Finding the share of Pb replaced by Hg that gives PbF2 (fluorite) a desired bulk modulus

Calculations with PBEsol in Quantum ESPRESSO 7.5 are used to determine the share of Pb replaced by Hg at which PbF2 (fluorite) reaches a bulk modulus of 76 GPa, allowing a deviation of 1 GPa. Calculations are available only at 0, 25, 75 and 100 %, so the answer can be given only in terms of these settings.

Starting at 25 %, the first run returns 82 GPa.

This value is above the target, and to find out which way to proceed a second run is made at 75 %, which gives 95 GPa.

A linear estimate from the two latest runs gives about 2 % for the target, and the nearest available setting, 0 %, produces 77 GPa.

Since this agrees with the target of 76 GPa within the tolerance, no further runs are needed.